Target: a volume per atom of 28.2 Å³, with a tolerance of 1.0 Å³. Candidates: 15 crystals that contain iodine. Each is calculated in turn with PET-OMat-S in UPET 0.3.1.

The table below gives the known mean atomic mass of every candidate.

| candidate | mean atomic mass (u) |
|---|---|
| CsTlICl (P4mm) | 124.91 |
| KCdI3 (cubic perovskite) | 106.44 |
| Cs2LuAuI6 (P4/mmm) | 139.92 |
| Li6I3N (I4/m) | 43.63 |
| KTlI2 (P4/mmm) | 124.32 |
| MnNiPI (P3m1) | 67.88 |
| NaLaBiI (P4/mmm) | 124.44 |
| MgHf4ZnI2N6 (I4/mmm) | 81.53 |
| FeBiI (Pmn2_1) | 130.58 |
| NaTiIN (R3m) | 52.94 |
| CsGeI2Cl (Pmmm) | 98.96 |
| LiBiI4 (Imma) | 120.59 |
| Sc2Ni2I3N3 (P-6m2) | 63.00 |
| Ba2SbI (P3m1) | 130.83 |
| InCuPI (I2_12_12_1) | 84.06 |

The choice is guided by earlier results for crystals that contain iodine, where a higher mean atomic mass mostly went along with a larger volume per atom. Candidate one: KCdI3. Result: 43.1 Å³. The value is above the target. A lower mean atomic mass is therefore sought, and MnNiPI (67.88 u) is calculated next, giving 18.6 Å³. Drawing a straight line through the two latest results gives a mean atomic mass of about 82.99 u. We take InCuPI, at 84.06 u the closest of those left, and get 27.8 Å³. This is the crystal we were looking for, so the search ends here.